## Target mean nearest-neighbour distance for TlCuTe2 (I-42d): a search over the biaxial strain in the (001) plane

At which biaxial strain in the (001) plane does the mean nearest-neighbour distance of TlCuTe2 (I-42d) come to 2.6247 Å, within 0.0004 Å? I answered this with calculations using PBEsol in the unnamed plane-wave code. Only -1.5, -1, -0.5 and 0 % can be used as settings.

The first run, at 0 %, gives 2.6329 Å.
At this point the result was too high. It is known that stretching a crystal usually moves its atoms apart, so the next run used −1 % and gave 2.6274 Å.
A straight line through the last two runs reaches the target at about −1.49 %. The nearest available setting is −1.5 %, which gives 2.6247 Å.
The value is within the tolerance, so the search was complete after three runs.